For 10 crystals that contain magnesium, the band gap is computed one by one with MS2 using VASP 6.6.1, until a value of 3.861 eV within 0.200 eV is found. The calculations were performed on structures previously relaxed at the r2SCAN level.

The candidates are listed below together with their known mean atomic mass.

| candidate | mean atomic mass (u) |
|---|---|
| MgAl2Ga2CdO8 (Imm2) | 32.72 |
| MgO (zinc blende) | 20.15 |
| Mg5Zn2Se7 (Immm) | 57.51 |
| MgSO4 (Cmcm) | 20.06 |
| MgHgSe2 (P6_3mc) | 95.71 |
| MgHgGePbAs4 (I-4) | 100.55 |
| MgHgPb2As4 (I-4) | 117.37 |
| Mg5ZnCdSe7 (Imm2) | 60.87 |
| Mg2Hg2Ge3PbAs8 (C2) | 92.14 |
| MgO (wurtzite) | 20.15 |

The choice is guided by earlier results for crystals that contain magnesium, in which the band gap is mostly smaller where the mean atomic mass is higher.

A first calculation is made for Mg5Zn2Se7, giving 0.405 eV. Too low a value calls for a lower mean atomic mass, and MgSO4, with 20.06 u, is calculated next, yielding 6.362 eV. By a straight line through the last two points, the target lies near a mean atomic mass of 35.78 u. MgAl2Ga2CdO8, with 32.72 u, comes closest and gives 3.054 eV. The value falls short of the target. Next, MgO (zinc blende) is chosen for its lower mean atomic mass (20.15 u), and 3.909 eV is obtained. This is the crystal that was sought, and the search ends after four runs.